The aim was to find the biaxial strain in the (100) plane for which the band gap of W2SeS3 (Cm) equals 0.84 eV to within 0.02 eV. To this end, rev-vdW-DF2 calculations were run with CP2K 2026.2. All structures had been relaxed previously, using r2SCAN+D3(BJ). Calculations can be performed only at the following settings: -1.2, 0, +1.2 and +2.4 %.

The first run, at −1.2 %, gave 1.00 eV. A value above the target was obtained in the first run, which used a setting at one end of the range. The search is therefore continued on the one remaining side, with +1.2 %. The result is 0.84 eV. The target of 0.84 eV is thus met within the tolerance, and the search is ended after two runs.